The task is to find, among 12 films with (100) faces, one whose ionisation energy is 5.35 eV to within 0.04 eV. Each candidate is calculated in turn with PBEsol in GPAW. The table below lists the mean nearest-neighbour distance for each candidate, taken from earlier calculations.

<table>
<tr><th>candidate</th><th>crystal structure</th><th>film</th><th>mean nearest-neighbour distance (Å)</th></tr>
<tr><td>NaGeNO(100)</td><td>Pca2_1</td><td>11.2 Å</td><td>1.894</td></tr>
<tr><td>Al2InP3(100)</td><td>I-4m2</td><td>7.9 Å</td><td>2.377</td></tr>
<tr><td>ZnCd4Se3S2(100)</td><td>Imm2</td><td>4.2 Å</td><td>2.411</td></tr>
<tr><td>CdPbSe2(100)</td><td>Pmn2_1</td><td>6.1 Å</td><td>2.638</td></tr>
<tr><td>BaSeS3(100)</td><td>P2_1/m</td><td>5.4 Å</td><td>2.391</td></tr>
<tr><td>Al5As2P3(100)</td><td>Imm2</td><td>5.9 Å</td><td>2.369</td></tr>
<tr><td>HfGeO4(100)</td><td>Cmmm</td><td>6.5 Å</td><td>1.891</td></tr>
<tr><td>BaCaZr2O6(100)</td><td>Imm2</td><td>8.8 Å</td><td>2.100</td></tr>
<tr><td>MgZn4S5(100)</td><td>I-4</td><td>12.8 Å</td><td>2.258</td></tr>
<tr><td>RbLiSe(100)</td><td>P4/nmm</td><td>6.8 Å</td><td>2.804</td></tr>
<tr><td>BaAl2Te4(100)</td><td>I422</td><td>16.9 Å</td><td>2.760</td></tr>
<tr><td>AlInP2(100)</td><td>P-4m2</td><td>14.0 Å</td><td>2.422</td></tr>
</table>

Since earlier results for films with (100) faces show the ionisation energy mostly falling as the mean nearest-neighbour distance rises, we choose candidates with this in mind. A calculation for ZnCd4Se3S2(100) comes first and yields 5.84 eV. We are above the target, so we move to CdPbSe2(100), with a larger mean nearest-neighbour distance of 2.638 Å. Its result is 4.95 eV. The result is below the target. The next candidate should have a smaller mean nearest-neighbour distance, so we take AlInP2(100) (2.422 Å) and obtain 5.34 eV. We have found the crystal we were looking for, which ends the search.